# Selection of a crystal with a specified Fermi velocity from crystals that contain calcium

The search concerned 14 crystals that contain calcium. A Fermi velocity of 8.999 ×10⁵ m/s, with a tolerance of 0.200 ×10⁵ m/s, was to be found, and the candidates were calculated one at a time at the WC level with FLEUR. The crystal structures had been relaxed beforehand with PBEsol. The mean atomic mass was available for every candidate in advance and is tabulated below.

| candidate | structure | mean atomic mass (u) |
|---|---|---|
| CaSi2 | R-3m | 32 |
| CaSi2 | fluorite | 32 |
| CaGe | Cmcm | 56 |
| Ca2GaSn | Amm2 | 67 |
| CaTl3 | Cu3Au type | 163 |
| CaSi2 | CdI2 type | 32 |
| Ca2N | R-3m | 31 |
| CaLiAlAu | F-43m | 68 |
| CaTl | CsCl type | 122 |
| CaHg | CsCl type | 120 |
| CaLiAlAg | F-43m | 45 |
| CaLiAlCu | F-43m | 34 |
| Ca2GaPb | Amm2 | 89 |
| CaCd | CsCl type | 76 |

Among crystals that contain calcium, a higher mean atomic mass has mostly been found together with a higher Fermi velocity in earlier results. The choice of the next candidate is guided by this.

1. A first calculation for CaSi2 (fluorite) gave 6.128 ×10⁵ m/s.
2. The value falls short of the target. Accordingly, Ca2GaPb, whose mean atomic mass is higher at 89 u, was calculated next and yielded 4.358 ×10⁵ m/s.
3. Contrary to the rule of thumb, the result for Ca2GaPb departed from the target. The mean atomic mass alone is thus insufficient as a guide, and the search was continued. Since the last result was too low, a candidate with a higher mean atomic mass was taken. For CaTl3 (163 u), 8.937 ×10⁵ m/s was obtained.

This crystal meets the tolerance and is recorded as the result of the search, which required three runs.